**Search among crystals that contain tin for a target band gap**

For 12 crystals that contain tin, the question is which one has a band gap of 3.5 eV within 0.1 eV. Runs use TASK with GPAW, one crystal at a time. All crystal structures are those relaxed with r2SCAN before the present runs. Known values of mean atomic mass for all candidates:

<table>
<tr><th>candidate</th><th>structure</th><th>mean atomic mass (u)</th></tr>
<tr><td>Si7Sn</td><td>Amm2</td><td>39</td></tr>
<tr><td>Cu2ZnSnS4</td><td>I-4</td><td>55</td></tr>
<tr><td>In2CdSnP4</td><td>I-42m</td><td>73</td></tr>
<tr><td>Ge3SnO8</td><td>C2/m</td><td>39</td></tr>
<tr><td>Mg3ZnSn2O8</td><td>R-3m</td><td>36</td></tr>
<tr><td>Si7Sn</td><td>I-42m</td><td>39</td></tr>
<tr><td>TiPdSn</td><td>half-Heusler</td><td>91</td></tr>
<tr><td>SiGe2SnO8</td><td>P-1</td><td>35</td></tr>
<tr><td>SiGeSn2O8</td><td>I-4m2</td><td>39</td></tr>
<tr><td>Mg2GeSnO6</td><td>R3</td><td>34</td></tr>
<tr><td>SiSn</td><td>wurtzite</td><td>73</td></tr>
<tr><td>NiSnO3</td><td>R-3</td><td>45</td></tr>
</table>

Earlier results for crystals that contain tin show that those with a higher mean atomic mass mostly have a smaller band gap. This trend guides the choice of candidates, and it applies only to crystals that contain tin.

The search begins with SiSn, whose band gap comes out at 0.8 eV. This is too low, so a crystal with a lower mean atomic mass is next: Mg2GeSnO6, with 34 u. It gives 4.3 eV. By linear estimate from the last two results, the target lies near a mean atomic mass of 43 u. The closest remaining candidate, NiSnO3 at 45 u, gives 2.2 eV. The result falls short of the target. Next is SiGe2SnO8, whose mean atomic mass is lower at 35 u, and it gives 3.5 eV. The value lies within the tolerance, so this crystal is the answer to the search.